Pressure and the change in volume per atom of NiAs (NiAs type)

The aim is to find the pressure at which the change in volume per atom of NiAs (NiAs type) reaches -1.84 %, within 0.20 %. This is determined by calculations with PET-OMat-S in UPET. Runs are restricted to the settings 2.5, 5, 7.5 and 10 GPa.

The search begins at 7.5 GPa, where the result is -4.82 %.

Since the value is too low and its dependence on the setting is not yet known, a further run is made at 5 GPa. It gives -3.32 %.

A straight line through the last two runs reaches the target at about 2.5 GPa. The nearest available setting, 2.5 GPa, gives -1.71 %.

This result lies within the tolerance, and the search ended.